This example shows how to search 11 crystals that contain bismuth for a formation energy of -0.584 eV/atom, to within 0.050 eV/atom, by calculating the formation energy of one candidate at a time with PBEsol in GPAW 26.7.0. The table below lists the mean atomic mass of each candidate, which is already known.

| candidate | structure | mean atomic mass (u) |
|---|---|---|
| K3Bi | Fm-3m | 82 |
| AgBiSeS | P2_1/m | 107 |
| Cs2CuBiBr6 | P4/mmm | 102 |
| MgPbBi2 | P4/mmm | 162 |
| GaInBi2O6 | P-6m2 | 70 |
| FeRuBi2O6 | P4/mmm | 67 |
| Bi2SeO2 | I4/mmm | 106 |
| BiAsSe4 | I4_1/a | 100 |
| BaNaCeBiO6 | F-43m | 61 |
| K5Sr2Bi3 | I4/mmm | 100 |
| LiTl2Bi | Heusler | 156 |

In earlier results for crystals that contain bismuth, the mean atomic mass and the formation energy mostly rise together, with a higher mean atomic mass going with a higher formation energy. This tells us which candidate to pick.

The first candidate is MgPbBi2. Its formation energy comes out as -0.051 eV/atom. Too high. Following the rule of thumb, we move to a lower mean atomic mass and try AgBiSeS (107 u), which gives -0.256 eV/atom. That is too high, so we pick a crystal with a lower mean atomic mass: K5Sr2Bi3, whose mean atomic mass is 100 u. It gives -0.556 eV/atom. That falls within the tolerance, so the search among the crystals is complete.